We looked for the pressure at which the band gap of Mg4CBr4 (I4/mmm) comes to 1.13 eV, allowing a tolerance of 0.02 eV. Each run used PBE+D3 in SIESTA. Bear in mind that we can only look at 0, 1.5, 3 and 6 GPa, since those are the settings for which runs can be done here.

A first calculation at 0 GPa yields 1.03 eV.
The first run sat at one end of the available settings and its value came out too low. That leaves only the settings on one side, so the next run uses 3 GPa, which gives 1.22 eV.
A straight line through the last two runs reaches the target at about 1.6 GPa. The nearest available setting is 1.5 GPa, which gives 1.13 eV.
The search is finished: the result lies within the tolerance, reached in three runs.